Which of the crystals of four elements has the wanted volume per atom

Using PBEsol in VASP, we calculate the volume per atom of 11 crystals of four elements one at a time until one lies within 0.500 Å³ of 25.024 Å³.

Each candidate's mean atomic mass is already available. The table lists it.

| candidate | structure | mean atomic mass (u) |
|---|---|---|
| La2TiBiO6 | P4/mmm | 63.1 |
| TaNb2Ru2W | P4mm | 125.5 |
| In2Cd3SnO8 | Cm | 58.1 |
| Al4Co2NiIr | Pmm2 | 59.6 |
| Cd4Si3GeN8 | P1 | 44.9 |
| K2NaBiF6 | P4/mmm | 42.4 |
| ZnHg3Te3Se | P4/mmm | 141.1 |
| La2SnS2N2 | P-6m2 | 69.8 |
| Ga2In2As3P | Pmm2 | 78.1 |
| TaNb3AsP3 | Pmm2 | 78.4 |
| Y2AlInN4 | P-4m2 | 47.0 |

The search is guided by earlier results for crystals of four elements: where the mean atomic mass is higher, the volume per atom is mostly larger too.

For Y2AlInN4, the first candidate, the calculation gives 14.652 Å³. The result falls short of the target. We pick a crystal with a higher mean atomic mass, TaNb2Ru2W at 125.5 u, and obtain 15.834 Å³. Since the value is below the target, the next choice is ZnHg3Te3Se, whose mean atomic mass is higher at 141.1 u. The result is 25.217 Å³. With this result the target of 25.024 Å³ is met, and the search among the crystals is complete.